The task was to determine the biaxial strain in the (001) plane that brings the band gap of ScAl2GaN4 (Pm) to 4.265 eV within 0.007 eV. I used mBJ in VASP 6.6.1 for this. All structures had first been relaxed with PBE, and the calculations were made on those. Runs are possible only at the following settings: -1.6, -0.8, 0, +0.8 and +1.6 %.

I began at -1.6 %, which gave 4.277 eV. With the extreme setting of the first run giving too high a result, every remaining candidate lay on a single side of it. Of these, -0.8 % was tried next, and the calculation returned 4.260 eV. With this result the target is met within the tolerance, after two runs.